For GaFe3 (P6_3/mmc), the mean nearest-neighbour distance is to reach 2.4989 Å, within 0.0030 Å. The biaxial strain in the (0001) plane needed for this is found with PBEsol calculations in VASP 6.6.1. Values can be obtained at -1.5, 0, +1.5 and +3 %, but not in between.

The search starts at 0 %. This gives 2.4691 Å. The next run uses +3 % and gives 2.4996 Å. This choice follows from the last result, which was too low, and from the fact that stretching a crystal usually moves its atoms apart. With this, the target is reached. Two runs were needed in total. Between the runs, an interpolation gives +2.93 % as the setting for exactly 2.4989 Å.